To find a crystal with a density of 7.960 g/cm³ within 0.300 g/cm³ among 9 crystals that contain nitrogen, candidates are calculated one after another with CHGNet 0.3.0 in the chgnet package.

For all candidates, the mean atomic mass is available beforehand:

<table>
<tr><th>candidate</th><th>mean atomic mass (u)</th></tr>
<tr><td>NbWCN (Cm)</td><td>75.69</td></tr>
<tr><td>TiTaWN3 (Cm)</td><td>75.78</td></tr>
<tr><td>HfWN2 (P-6m2)</td><td>97.59</td></tr>
<tr><td>Hf5NbC3N3 (P3m1)</td><td>88.62</td></tr>
<tr><td>Ga4SbN3 (P-43m)</td><td>55.33</td></tr>
<tr><td>AlGaIn2N4 (P3m1)</td><td>47.80</td></tr>
<tr><td>Sc2GaInN4 (R3m)</td><td>41.31</td></tr>
<tr><td>AgNO3 (R-3c)</td><td>33.97</td></tr>
<tr><td>Al5GaN6 (Cm)</td><td>24.06</td></tr>
</table>

Earlier results show a trend among crystals that contain nitrogen: the mean atomic mass and the density mostly rise together, so a higher mean atomic mass points to a higher density. The candidates are chosen accordingly.

Calculation starts with Sc2GaInN4, whose density comes out at 4.812 g/cm³. With the result below the target, the search moves to a higher mean atomic mass and takes Ga4SbN3 (55.33 u), which gives 5.774 g/cm³. The last two results, taken along a straight line, suggest a mean atomic mass of roughly 87.19 u. Among the candidates left, Hf5NbC3N3 with 88.62 u is the closest match and gives 12.308 g/cm³. With the result above the target, the search moves to a lower mean atomic mass and takes NbWCN (75.69 u), which gives 11.500 g/cm³. After four runs, the search stops short of its aim. The accumulated results and the guiding rule place the mean atomic mass of the wanted crystal between 55.33 u and 75.69 u. None of the remaining candidates lies in that interval, and the nearest value obtained was 5.774 g/cm³, for Ga4SbN3.